Target: a density of 5.10 g/cm³ for KLaTi2O6 (Amm2), within 0.01 g/cm³. Calculations with SevenNet-l3i5 in SevenNet search over biaxial strain in the (001) plane. Runs can be made at -3, -2, -1 and 0 % and at no other settings.

Run one: 0 %, with 4.98 g/cm³. The value so far is too low. Since stretching a crystal usually lowers its density, the next run uses -1 %, which gives 5.04 g/cm³.

A straight line through the last two runs reaches the target at about -2.0 %. The nearest available setting, -2 %, gives 5.10 g/cm³. That meets the target of 5.10 g/cm³ within tolerance. The search stops here, after three runs.